This search runs through 8 crystals of three elements, one calculation at a time, until one has a bulk modulus of 156.76 GPa, within 4.00 GPa. All calculations use LDA in VASP. Here is the mean nearest-neighbour distance for each candidate, as found in earlier calculations.

```
candidate     structure  mean nearest-neighbour distance (Å)
LuYO3              P3m1                               2.2062
LiAlGe     half-Heusler                               2.5636
B3P2N              Cmcm                               1.5814
Zn4TeO7           F-43m                               1.9045
Al2AsP           Pmn2_1                               2.3770
Al2InSb3           P3m1                               2.6730
Cd2SeS           P4/mmm                               2.7341
MgTiB4           P6/mmm                               1.9635
```

Previous results for crystals of three elements point to a pattern. Those with a larger mean nearest-neighbour distance tend to have a lower bulk modulus, and this pattern steers the search.

1. The first candidate is Al2InSb3, whose bulk modulus comes out at 52.60 GPa.
2. To bring the value up toward the target, we take Zn4TeO7, with a smaller mean nearest-neighbour distance of 1.9045 Å. Its result is 154.02 GPa.

The search stops at Zn4TeO7, whose result of 154.02 GPa meets the target, after two runs.